There are 13 crystals that contain bismuth to choose from. We want a mean nearest-neighbour distance of 2.6231 Å, with a tolerance of 0.0200 Å. VASP 6.6.1 computes one candidate at a time with rev-vdW-DF2. Below, each candidate appears with its known mean atomic mass.

| candidate | structure | mean atomic mass (u) |
|---|---|---|
| Cr2BiIBr2 | Pmm2 | 100 |
| Bi2TeO2 | R3m | 116 |
| Ni2Bi2Se3S3 | R3 | 87 |
| YbGeBiCl | R3m | 123 |
| Ge2BiSbTe5 | P3m1 | 124 |
| BiSbS3 | P3m1 | 85 |
| BiSb3Te3S3 | Cm | 105 |
| BiSb3Te6 | Cm | 134 |
| VBiCl | P3m1 | 98 |
| Cd3Bi2S2Cl8 | C2/m | 74 |
| Ge2Bi2Te5 | R3m | 133 |
| ScGeBi3S7 | P3m1 | 81 |
| CoBi2Se4 | R-3m | 113 |

Among crystals that contain bismuth, a higher mean atomic mass mostly goes with a larger mean nearest-neighbour distance. Earlier results show this. We use it to pick the next candidate. We start with BiSbS3. The result is 2.7498 Å. The result lies above the target. So we move to a lower mean atomic mass. Cd3Bi2S2Cl8, with 74 u, gives 2.6224 Å. That is the crystal we wanted. The search took two runs.